Cu4Au3 (Imm2): the biaxial strain in the (001) plane that gives the wanted in-plane stress

The biaxial strain in the (001) plane at which the in-plane stress of Cu4Au3 (Imm2) reaches −2.362 GPa, within 0.200 GPa, is sought by calculations with PET-OMAD-S in UPET. Calculations are available for -2, -1, +1 and +2 % only.

The first calculation, at −1 %, results in −1.175 GPa.

So far the value is too high. −2 % is tried next, since more stretching needs more tensile stress. It gives −2.366 GPa.

This is within the tolerance, and the search is ended.